We want the volume per atom of IrSe2 (CdI2 type) to come to 20.8 Å³, within 0.1 Å³, by changing the biaxial strain in the (0001) plane. Calculations with rev-vdW-DF2 in CP2K show when it does. Keep in mind that runs can be done at -1.2, 0, +1.2 and +2.4 % and nowhere in between.

We start at 0 % and get 20.2 Å³. The value is too low. Since stretching a crystal usually gives it more volume, the next setting to try is +1.2 %, which gives 20.5 Å³. A straight line through the last two runs reaches the target at about +2.4 %. The nearest available setting is +2.4 %, which gives 20.8 Å³. That meets the target: +2.4 % gives 20.8 Å³, after three runs.